At which share of F replaced by Cl does the density of LuYF6 (Fm-3m) reach 2.87 g/cm³, within 0.05 g/cm³? I answer this question with calculations using PBEsol in CP2K. Calculations are available only at the following settings: 0, 33.3, 50, 83.3 and 100 %.

I started the search at 50 %, where the value comes out as 3.40 g/cm³. The value is above the target, and a single run does not show which way to go. A second calculation at 83.3 % gives 3.04 g/cm³. The straight line through the previous two results meets the target near 99 %. I chose 100 % as the closest setting and obtained 2.87 g/cm³. This meets the target of 2.87 g/cm³ within the tolerance, which concludes the search.